Target formation energy among crystals that contain gallium

Target: a formation energy of −0.91 eV/atom ± 0.10 eV/atom, sought among 15 crystals that contain gallium. Each candidate is a separate PBEsol calculation in CP2K.

Previous calculations supply the volume per atom of each candidate, shown in the table that follows.

```
candidate          volume per atom (Å³)
ScGa2InS6 (P-3m1)                 20.79
Ga4AsP3 (P-4m2)                   21.04
ScGa3O6 (Cm)                      10.69
LaGa6 (Pm-3m)                     28.33
GaIn4As4P (I4mm)                  21.83
Y2GaInO6 (P-6m2)                  13.33
Ga2SbAs (P-4m2)                   26.23
Al2GaInO6 (P-3m1)                 10.41
Al2GaIn2P5 (R3m)                  22.59
Sr3Ga (Fm-3m)                     37.22
GaRu (CsCl type)                  13.53
GaCuW2O8 (C2/c)                   10.68
Sr2TaGaO6 (I4/m)                  12.28
GaCo (CsCl type)                  11.58
GaIn2N3 (P3m1)                    14.39
```

For crystals that contain gallium, earlier results link a larger volume per atom to a higher formation energy in most cases, so candidates were chosen with this in mind.

Starting with Sr3Ga, the calculated formation energy is 0.01 eV/atom. With the result too high, the next choice is LaGa6, which has a smaller volume per atom (28.33 Å³). The calculation gives 0.30 eV/atom. The rule of thumb fails for LaGa6: its result is further from the target than before. Volume per atom therefore cannot be the only factor, and the search continues. With the result too high, the next choice is ScGa2InS6, which has a smaller volume per atom (20.79 Å³). The calculation gives −0.88 eV/atom. As this is close enough to the target of −0.91 eV/atom, no further crystals were examined.